At which pressure does B2PN (Amm2) reach a lattice parameter b of 2.8225 Å, within 0.0006 Å? This is answered with r2SCAN+D3(BJ) calculations in the unnamed code. Only the settings 0, 1, 2 and 3 GPa are available for calculation.

A first calculation at 3 GPa gives 2.8181 Å. The search has so far given a value that is too low. We used the fact that pressure usually shortens the lattice parameters to choose the next setting. That setting is 1 GPa. The result is 2.8263 Å.

A linear estimate gives about 1.9 GPa. The nearest setting that can be used is 2 GPa. It gives 2.8221 Å. This result matches the target of 2.8225 Å within the tolerance. The search ends here, after three runs.

The table below lists all runs described above in the order in which they were made.

```
pressure (GPa)   b (Å)
3               2.8181
1               2.8263
2               2.8221
```